Which of 10 crystals that contain germanium reaches a volume per atom of 16.6 Å³, within 0.5 Å³? Each candidate is calculated in turn with PBE+U in VASP 6.6.1.

The mean atomic mass of each candidate is already known and is listed below.

```
candidate     structure  mean atomic mass (u)
Rb4MnGe2O7          P-1                  46.7
ZnCoGeO4           Pnma                  37.3
Cs4MnGe2O7          P-1                  60.3
Rb2Mn3GeF12        R-3m                  35.4
Fe4GeO8             P-1                  32.6
CrCdGeO5           C2/c                  39.6
Gd3Ir6Si2Ge    P6_3/mmc                 146.2
VFeGeO4      P2_12_12_1                  34.8
Eu2Al2GaGe4        Cmce                  79.8
Ca4GdSiGe2       I4/mcm                  61.4
```

In crystals that contain germanium, as earlier results show, the volume per atom mostly rises with the mean atomic mass, being larger where the mean atomic mass is higher, and the choice follows this.

First, ZnCoGeO4 is calculated, giving 11.5 Å³.

Since the result is too low, Ca4GdSiGe2 is taken next, with its higher mean atomic mass of 61.4 u. It gives 27.1 Å³.

A straight line through the two latest results suggests a mean atomic mass near 45.2 u. The remaining crystal closest to it is Rb4MnGe2O7 (46.7 u), with a result of 21.1 Å³.

Since the result is too high, CrCdGeO5 is taken next, with its lower mean atomic mass of 39.6 u. It gives 12.2 Å³.

The results so far, together with the rule that guided the search, place the mean atomic mass of the wanted crystal between 39.6 u and 46.7 u, yet no untried candidate falls in that interval. The closest result, 12.2 Å³, belongs to CrCdGeO5, and the search ends here after four runs.